At what biaxial strain in the (0001) plane does the band gap of In2SeS (P-6m2) come to 1.19 eV, within a tolerance of 0.03 eV? This is settled by calculations at the r2SCAN+D3(BJ) level in GPAW. Calculations are, however, available only at -1, 0, +1 and +2 %, so the answer must be drawn from these settings alone.

The calculation at 0 % returns 1.00 eV.

The result lies below the target, but one run cannot indicate the direction to move. A second run at +1 % gives 0.81 eV.

Taking the last two results to lie on a straight line gives an estimate of about −1.0 %, and the run is made at the nearest available setting, −1 %. It gives 1.19 eV.

With the target met to within the tolerance, nothing further is required.